## Adjustment of biaxial strain in the (001) plane to meet a mean nearest-neighbour distance specification for Al8Cd2NiPt (P2/m)

To find the biaxial strain in the (001) plane that brings the mean nearest-neighbour distance of Al8Cd2NiPt (P2/m) to 2.502 Å (within 0.001 Å), a series of MACE-MPA-0 calculations was run in MACE 0.3.16. Runs are available only at -0.75, 0, +0.75 and +1.5 %.

First, at 0 %: 2.492 Å. Current result: too low. It is known that stretching a crystal usually moves its atoms apart. That points to +0.75 %, which gives 2.497 Å. Drawing a straight line through the last two results puts the target near +1.50 %. At +1.5 %, the nearest setting available, the result is 2.502 Å. Since this is within tolerance, the search ends after three runs.